This part of the work searches over pressure for Ru (hcp) until its lattice parameter a matches 2.7081 Å to within 0.0020 Å, using PW91 calculations in GPAW. For now, the set of settings we can run is limited to 0, 4, 8 and 16 GPa.

Starting from 0 GPa, we get 2.7205 Å. So far the result is too high. Since pressure usually shortens the lattice parameters, we moved to 8 GPa next, and that gave 2.6973 Å.

Following a straight line through the last two runs, the target should be near 4.3 GPa. At 4 GPa, the nearest setting available, we get 2.7085 Å. This meets the target: 4 GPa gives 2.7085 Å, after three runs.